The question is which biaxial strain in the (0001) plane brings the band gap of NaBiS2 (R-3m) to 1.427 eV, within 0.010 eV. Each run uses PW91 in FLEUR. Structures were relaxed beforehand with PBEsol. The search is limited to runs at -1.6, -0.8, 0, +0.8 and +1.6 %.

Starting at 0 % gives 1.488 eV. One run cannot tell which way lowers the value. A run at +1.6 % gives 1.358 eV. A straight line through the last two runs reaches the target at about +0.75 %. The nearest available setting, +0.8 %, gives 1.423 eV. This is within tolerance of the target, 1.427 eV, and the search ends after three runs.